The question here is which pressure gives Ga2InAsP2 (P3m1) a lattice parameter c of 9.770 Å, within 0.010 Å, and we settled it with MS2 calculations in GPAW 26.7.0. The available runs are restricted to 0, 2, 4 and 6 GPa, and intermediate settings were not computed.

A first calculation at 0 GPa yields 9.915 Å. So far the result is too high. Because pressure usually shortens the lattice parameters, the search continued with 4 GPa and obtained 9.776 Å. That is close enough to the target, 9.770 Å, and the search stops here after two runs.